Computational screening of films that contain sodium by ionisation energy

The aim is an ionisation energy of 3.21 eV (within 0.10 eV) among 10 films that contain sodium. PBE calculations in Quantum ESPRESSO treat one candidate at a time. Previously calculated values of the band gap for all candidates are collected in the table that follows.

```
candidate        crystal structure    film  band gap (eV)
Na3BrCl2(11-20)              P-6m2   8.0 Å          4.227
Na2La2Sb2O(100)               Imm2   4.7 Å          1.058
Na2LiCo3O6(100)               C2/m  18.9 Å          0.653
NaCuCl2(11-20)                P3m1   6.1 Å          2.213
Na3PSe4(100)               P-42_1c  11.0 Å          1.494
NaYO2(11-20)                  R-3m   6.8 Å          2.590
K4NaCl5(11-20)                R-3m   4.4 Å          4.529
NaBiTe2(11-20)                R-3m   9.0 Å          1.220
NaBiF4(11-20)                 R-3m   4.1 Å          4.379
Na3Sb(0001)               P6_3/mmc   4.8 Å          0.562
```

Guided by earlier results for films that contain sodium, in which a larger band gap mostly accompanies a higher ionisation energy, the search picks candidates accordingly.

1. The first candidate, K4NaCl5(11-20), gives an ionisation energy of 6.11 eV.
2. Next is Na3PSe4(100), whose band gap of 1.494 eV is smaller. Its result is 5.41 eV.
3. A smaller band gap is needed, and Na2LiCo3O6(100) (0.653 eV) is calculated next, returning 3.13 eV.

After three runs, Na2LiCo3O6(100) is found to give 3.13 eV, which meets the target.